Exercise: setting the minimum direct gap of Al2GaB3N6 (Amm2) by changing the pressure

At which pressure does the minimum direct gap of Al2GaB3N6 (Amm2) reach 3.40 eV, within 0.02 eV? We answer this with HSE06@PBE calculations in GPAW 26.7.0. The crystal structures had been relaxed with PBE+D3(BJ) before these calculations. In this exercise, calculations are limited to 0, 1, 2, 3 and 4 GPa.

The first run, at 0 GPa, gives 3.64 eV. Our first run sat at the end of the range of settings, and its value came out too high. Only settings on one side remain, so we try 1 GPa next, which gives 3.55 eV.

A straight line through the last two runs reaches the target at about 2.7 GPa. The nearest available setting is 3 GPa, which gives 3.41 eV. That meets the target of 3.40 eV within the tolerance, and the search ends.